# How to pick, from crystals of four elements, a crystal with a chosen transverse speed of sound

We want to find, among 11 crystals of four elements, a crystal with a transverse speed of sound of 3.43 km/s, allowing 0.10 km/s either way. The transverse speed of sound is calculated for one candidate after another with MACE-MPA-0 in MACE. The table below lists the volume per atom of each candidate, taken from earlier calculations.

```
candidate    structure  volume per atom (Å³)
YTaZnRe          F-43m                 17.82
Lu3Y3Ta2O14         C2                 13.29
PtSnPbC           P3m1                 21.51
GdYCuO4           Cmcm                 12.88
Co6Ni2SiGe3         Pm                 11.40
YSc4GaN6          P2/m                 11.83
MgAl4PbO8        F-43m                 11.02
HfTiNbN3          I4mm                 10.89
NaLaZr2O6         Cmmm                 13.94
NbSi2GeO8           Pm                  9.56
Li2GaInS4          I-4                 22.00
```

A useful pattern from earlier results: among crystals of four elements, a larger volume per atom mostly comes with a lower transverse speed of sound. We will use this as a guide.

Our first calculation is for Lu3Y3Ta2O14, with a result of 3.24 km/s. We are below the target, so we go to GdYCuO4, whose volume per atom of 12.88 Å³ is smaller. This gives 2.95 km/s. The rule of thumb did not hold for GdYCuO4, whose result moved away from the target. Other things besides the volume per atom play a role, so the search goes on. Since the value falls short, we look for a smaller volume per atom. MgAl4PbO8 has 11.02 Å³, and its result is 3.11 km/s. Too low. The next candidate should have a smaller volume per atom, so we take NbSi2GeO8, at 9.56 Å³, and get 5.25 km/s. A linear estimate from the last two results suggests a volume per atom of about 10.80 Å³. Among the crystals still left, HfTiNbN3 is nearest, at 10.89 Å³. Its result is 3.46 km/s. This lies within the tolerance, so the search ends with this crystal.